We want the volume per atom of Si3Sn (P3m1) to come to 23.18 Å³, give or take 0.10 Å³, by changing the share of Si replaced by Ge. Each run is a calculation with LDA in CP2K. Only the following settings are available for runs: 0, 33.3, 66.7 and 100 %.

The run at 100 % comes first and gives 24.52 Å³.

The result at the extreme setting exceeds the target, which leaves settings on a single side. Of these, 33.3 % is the next to run, and it returns 23.20 Å³. This result is close enough to the target of 23.18 Å³, and we stop here after two runs.